**Band gap of Mg3MnTe4 (P-4m2) as a function of biaxial strain in the (001) plane**

We search for the biaxial strain in the (001) plane that brings the band gap of Mg3MnTe4 (P-4m2) to 1.733 eV ± 0.004 eV, using PBE in Quantum ESPRESSO 7.5. Runs are restricted to 0, +0.75, +1.5 and +2.25 %, with no intermediate settings possible.

At +2.25 %, the first calculation yields 1.703 eV.

Since the first run, at the extreme setting, came out too low, the search can only move in one direction. +0.75 % comes next and gives 1.757 eV.

A straight line through the last two results puts the target near +1.42 %. We run the nearest available setting, +1.5 %, and get 1.731 eV.

With the result this close to 1.733 eV, within the tolerance, no further runs are needed. The search took three runs.